This entry searches 9 films with (001) faces that contain molybdenum for one with a density of states near the Fermi level of 0.950 states/eV per atom, within 0.020 states/eV per atom. Candidates are calculated one by one with PBEsol in GPAW 26.7.0.

Earlier calculations give the mean nearest-neighbour distance of each candidate:

\begin{tabular}{lrrr}
\hline
candidate & crystal structure & film & mean nearest-neighbour distance (Å) \\
\hline
HfMoSi(001) & Pnma & 4.1 Å & 2.578 \\
W3Mo2Si10(001) & C2/m & 14.8 Å & 2.559 \\
MoSi(001) & P2\_13 & 9.7 Å & 2.486 \\
MoGe2(001) & I4/mmm & 12.3 Å & 2.657 \\
WMoC(001) & P2\_1/c & 9.1 Å & 2.068 \\
MoSi2(001) & I4/mmm & 15.7 Å & 2.559 \\
PtMo(001) & Pmma & 9.8 Å & 2.691 \\
Ti3Mo2Ge10(001) & – & 11 Å, Mo at the surface & 2.579 \\
Ru2W4Mo3(001) & – & 14 Å, Ru at the surface & 2.632 \\
\hline
\end{tabular}

Earlier results for films with (001) faces that contain molybdenum show that a larger mean nearest-neighbour distance mostly goes with a higher density of states near the Fermi level. This guides the choice.

1. Starting with MoSi(001) gives a density of states near the Fermi level of 0.719 states/eV per atom.
2. The result is below the target. PtMo(001) has a larger mean nearest-neighbour distance (2.691 Å) and is tried next. It gives 0.949 states/eV per atom.

That matches 0.950 states/eV per atom. Search done after two runs.